## Screening crystals that contain nickel for a target minimum direct gap

Which of 9 crystals that contain nickel reaches a minimum direct gap of 0.81 eV, within 0.02 eV? To answer this, I computed the minimum direct gap of one candidate at a time with WC in GPAW. From earlier calculations, I compiled the volume per atom of all candidates, as listed below.

```
candidate     structure  volume per atom (Å³)
HfNiGe     half-Heusler                 16.29
HfNiSn     half-Heusler                 18.43
ZrNiSn     half-Heusler                 18.65
TiNiSi     half-Heusler                 14.07
ScNiSb     half-Heusler                 18.31
YNiBi      half-Heusler                 21.79
NiF2             rutile                 10.86
ScNiP      half-Heusler                 14.81
ScNiBi     half-Heusler                 19.56
```

Within crystals that contain nickel, earlier calculations show that the minimum direct gap mostly moves against the volume per atom, such that a larger volume per atom means a smaller minimum direct gap. The search followed this trend.

The first candidate was NiF2, for which I obtained a minimum direct gap of 1.26 eV. With the result too high, I selected ZrNiSn, which has a larger volume per atom of 18.65 Å³. It yielded 0.89 eV. Drawing a straight line through the two most recent points, I expect the target at a volume per atom of roughly 20.33 Å³. I therefore calculated ScNiBi, whose volume per atom of 19.56 Å³ is the closest left, and obtained 1.07 eV. With ScNiBi, the value went the wrong way, despite the rule of thumb. I conclude that the volume per atom is not all that counts, and I continued with the remaining candidates. Since the result is above the target, the next candidate was YNiBi, with a larger volume per atom of 21.79 Å³. This gave 0.81 eV. This crystal is therefore the one I was looking for.